Which share of Te replaced by S gives GeSnSb4Te8 (Cm) the wanted lattice parameter a

This exercise finds the share of Te replaced by S giving GeSnSb4Te8 (Cm) a lattice parameter a of 27.08 Å, within 0.03 Å. All runs are LDA calculations in CP2K. The choice of settings is limited to 0, 37.5, 50 and 75 %.

The first run, at 50 %, gives 26.74 Å. The result falls short of the target. A second run at 75 % is needed to see the trend, and it yields 25.36 Å.

The last step went the wrong way. The next run, on the other side at 37.5 %, gives 27.02 Å. The direction was right, the step too short. Going further to 0 % gives 27.18 Å. The settings 0 % and 37.5 % are neighbours, and the target of 27.08 Å lies between their results. Neither result is within the tolerance. The closest is 37.5 %, with 27.02 Å. A straight line between the two results reaches the target at about 23 %.